Screening crystals of space group C2/m for a target minimum direct gap

Calculations with HSE06@PBE in GPAW are used to identify which of 15 crystals of space group C2/m has a minimum direct gap of 1.96 eV, within 0.20 eV. The candidates are treated one at a time. The calculations were performed on structures relaxed beforehand with PBE+D3(BJ). The mean atomic mass of each candidate is already known and is listed below.

| candidate | mean atomic mass (u) |
|---|---|
| LiAsI4 | 98.2 |
| WMoTeSe3 | 107.4 |
| LiBiBr4 | 89.3 |
| LiAsBr4 | 66.9 |
| AgPH2O2 | 28.8 |
| Ga4GeSe8 | 75.6 |
| ZnCdBr4 | 82.9 |
| MgCdH4O4 | 20.5 |
| AsPS3 | 40.4 |
| Bi2Sb2Te3S3 | 114.0 |
| ZnCdCl4 | 53.3 |
| AlBr3 | 66.7 |
| Nb2O5 | 38.0 |
| BiS2 | 91.0 |
| BiBr3 | 112.2 |

Within crystals of space group C2/m, earlier results show a smaller minimum direct gap mostly accompanying a higher mean atomic mass, which guides the selection.

A first calculation for Nb2O5 yields 4.86 eV. Since the value is too high, a candidate with a higher mean atomic mass follows, namely BiS2 with 91.0 u. The calculation gives 1.83 eV. This identifies the crystal sought, after two runs.